# A target minimum direct gap among crystals of space group C2/c

Among 15 crystals of space group C2/c, one with a minimum direct gap of 2.081 eV, within 0.100 eV, is wanted. Calculations with PBEsol in VASP treat one candidate at a time. The following table gives the mean nearest-neighbour distance of the candidates. The values come from earlier calculations.

```
candidate	mean nearest-neighbour distance (Å)
Ca2VN3	1.988
GaCuW2O8	1.887
Au2GeO2	2.011
SrSe2C2N2	1.567
SrC2N2O2	1.401
CsSbO2	2.230
Ba2TeO5	2.108
KNaTiO3	2.067
AsO2	1.857
ScGaO3	1.866
ZnSe2O5	1.762
InAuS3	2.397
Cu2PbO2	1.930
Li5HfP3	2.512
TiSi2O6	1.652
```

Among crystals of space group C2/c, a larger mean nearest-neighbour distance has in earlier results mostly gone together with a smaller minimum direct gap. The search draws on this tendency.

A first calculation for Cu2PbO2 gives a minimum direct gap of 0.728 eV.

This is too low, so a crystal with a smaller mean nearest-neighbour distance comes next. It is SrSe2C2N2, with a mean nearest-neighbour distance of 1.567 Å, and it gives 3.256 eV.

A linear estimate gives a mean nearest-neighbour distance of about 1.736 Å for the target. Of the candidates left, ZnSe2O5 lies closest, at 1.762 Å. It gives 3.237 eV.

The result exceeds the target. We therefore turn to GaCuW2O8, whose mean nearest-neighbour distance of 1.887 Å is larger. Its value is 0.858 eV.

By a linear estimate from the last two results, the target corresponds to a mean nearest-neighbour distance near 1.823 Å. The closest remaining candidate is AsO2 (1.857 Å), which yields 2.136 eV.

This meets the target of 2.081 eV within the tolerance. The crystal sought has been found after five runs.